We have 12 crystals with the Heusler structure that contain tungsten to choose from. We want one with a mean nearest-neighbour distance of 2.5530 Å, give or take 0.0060 Å. Each candidate is calculated in turn with PBEsol in the unnamed plane-wave code.

Each candidate comes with a known mean atomic mass, listed here:

```
candidate,mean atomic mass (u)
V2FeW,85
TaW2Mo,161
TiTa2W,148
InRu2W,125
RuWGe2,108
TaNbW2,160
RuWMo2,119
Ti2TaW,115
TaWMo2,139
AlRu2W,103
TiTaW2,149
AgRu2W,123
```

Earlier results for crystals with the Heusler structure that contain tungsten link the two properties: a higher mean atomic mass mostly comes with a larger mean nearest-neighbour distance. This holds for crystals with the Heusler structure that contain tungsten, and we use it to guide the choice.

First up is RuWMo2, with a mean nearest-neighbour distance of 2.6924 Å. Too high. The next candidate should have a lower mean atomic mass. We choose AlRu2W, whose mean atomic mass is 103 u, and get 2.6280 Å. The result is too high. We move to a lower mean atomic mass and take V2FeW (85 u). It gives 2.5506 Å. That is close enough to 2.5530 Å. This crystal is the one we wanted.